### Screening crystals that contain sulfur by minimum direct gap

Which of 12 crystals that contain sulfur has a minimum direct gap of 0.734 eV, within 0.100 eV? We calculate the minimum direct gap candidate by candidate with BLYP in Quantum ESPRESSO. The crystal structures stem from an earlier relaxation with PBEsol. The candidates and their known mean atomic mass are:

```
candidate,structure,mean atomic mass (u)
BiSbTe2S,Pm,124
Pb4SeS3,Pm-3m,125
In2CdS4,spinel,67
Ag5PS4Cl2,Amm2,64
Cd2SeS,P-4m2,84
Pb4TeSeS2,P3m1,137
CdS,P6_3mc,72
MgS,P6_3mc,28
KLiH2S2,P-4m2,19
ZnS,wurtzite,49
ZrSO,P-4m2,46
Zr2SN2,P6_3/mmc,49
```

Among crystals that contain sulfur, a higher mean atomic mass has mostly gone together with a smaller minimum direct gap in earlier results, and the search makes use of this.

The first candidate is ZnS, and its minimum direct gap comes out as 2.216 eV. The result lies above the target. We move to a higher mean atomic mass and choose BiSbTe2S (124 u), which yields 0.349 eV. This is too low, so we take a crystal with a lower mean atomic mass next: Cd2SeS, whose mean atomic mass is 84 u. It gives 0.761 eV. This crystal is the one the search looks for, and the search ends after three runs.